Searching among crystals of two elements for a given maximum zone-centre phonon frequency without LO shift

Which of 11 crystals of two elements has a maximum zone-centre phonon frequency without LO shift of 257 cm⁻¹, within 10 cm⁻¹? The maximum zone-centre phonon frequency without LO shift is calculated for one candidate at a time with HSE06 in the unnamed code.

The mean atomic mass of each candidate is already known and is listed below:

| candidate | structure | mean atomic mass (u) |
|---|---|---|
| CdTe | wurtzite | 120.00 |
| NbV3 | P4/mmm | 61.43 |
| VPt | CsCl type | 123.01 |
| Zn2Si | antifluorite | 52.95 |
| BaC2 | C2/m | 53.78 |
| ZrO | rock salt | 53.61 |
| Cu2Ru | CdI2 type | 76.05 |
| PtRu | P4/nmm | 148.07 |
| Ta4W5 | P-3m1 | 182.56 |
| HgSe | P3_221 | 139.78 |
| V2Ga | I4/mmm | 57.20 |

The choice is guided by a trend seen in earlier results for crystals of two elements: those with a higher mean atomic mass mostly show a lower maximum zone-centre phonon frequency without LO shift.

1. For the first candidate, CdTe, the result is 141 cm⁻¹.
2. To bring the value up, a crystal with a lower mean atomic mass is chosen: Cu2Ru, at 76.05 u. It gives 223 cm⁻¹.
3. By a linear estimate from the last two results, the target lies near a mean atomic mass of 57.83 u. The closest remaining candidate is V2Ga (57.20 u), which gives 306 cm⁻¹.
4. On a straight line through the two latest results, the target corresponds to a mean atomic mass near 68.33 u. Next is NbV3, the closest of those left at 61.43 u. It gives 257 cm⁻¹.

With this result the target is met, and the search among the crystals is complete.